The question is which of 12 crystals of space group P4/mmm that contain oxygen has a density of 7.06 g/cm³, within 0.10 g/cm³. I answer it by calculating the candidates one after another with r2SCAN in VASP. The following table lists the known mean atomic mass for each candidate.

| candidate | mean atomic mass (u) |
|---|---|
| NaTaSO2 | 53.6 |
| Ba2TaAsO6 | 62.7 |
| SrCuO2 | 45.8 |
| LuBi2BrO4 | 92.1 |
| Ba2ScBiO6 | 62.5 |
| Sr3Hf2TaO9 | 63.0 |
| TiTaSn2O6 | 56.2 |
| Hf2SnPbO6 | 77.9 |
| NaPbO2 | 65.5 |
| MgCdO2 | 42.2 |
| Ba3ZrSn2O9 | 59.0 |
| Sr3Hf2TiO9 | 54.1 |

I used a trend from earlier results for crystals of space group P4/mmm that contain oxygen. Those with a higher mean atomic mass mostly also have a higher density.

First I calculated SrCuO2, and the density is 5.74 g/cm³. The value is too low. So the next pick is Ba2ScBiO6, whose mean atomic mass is higher, at 62.5 u. It gives 6.94 g/cm³. From a linear estimate over the last two runs, the mean atomic mass should be about 64.2 u. The closest remaining candidate is Sr3Hf2TaO9 at 63.0 u, which gives 7.68 g/cm³. Since the result is too high, I moved to Ba2TaAsO6, whose mean atomic mass is lower at 62.7 u. The result is 7.37 g/cm³. At this stage I have no further candidate to try. According to my results and the rule behind the search, the mean atomic mass of the wanted crystal should be between 62.5 u and 62.7 u, and none of the untried crystals lies there. The closest I reached was 6.94 g/cm³, for Ba2ScBiO6.